Aim: to find the biaxial strain in the (11-20) plane at which the density of NbB2 (P6/mmm) reaches 6.85 g/cm³, within 0.02 g/cm³. Method: PBEsol calculations in the unnamed plane-wave code. Calculations can be carried out at the following settings only: -1, 0, +1 and +2 %.

First setting: 0 %. Result: 6.97 g/cm³. The current result is too high. It is known that stretching a crystal usually lowers its density, so the search moves to +2 %, where the value is 6.76 g/cm³. A straight line through the last two runs reaches the target at about +1.1 %. The nearest available setting is +1 %, which gives 6.86 g/cm³. That lies within the tolerance, and no further runs are needed.